For SrO (rock salt), we searched for the pressure yielding a width of the top valence band of 1.14 eV within 0.04 eV, with each run calculated at the PBE level in the unnamed plane-wave code. Runs can be carried out only at -2, 0, 0.3 and 10 GPa, with no intermediate settings.

We began at 0 GPa, which yields 1.05 eV. With the value below the target and only one point available, we added a run at 0.3 GPa, which yields 1.06 eV. This moves toward the target without reaching it, and the next run, further on at 10 GPa, yields 1.24 eV. Although the target of 1.14 eV falls between the results for 0.3 GPa and 10 GPa, which are neighbours among the available settings, neither lies within the tolerance. We therefore report 0.3 GPa as the closest setting, with 1.06 eV. A straight line through the two results crosses the target at about 4.61 GPa.

The following table gathers the complete set of runs from the preceding discussion, ordered as they were made.

```
pressure (GPa)	top valence band width (eV)
0	1.05
0.3	1.06
10	1.24
```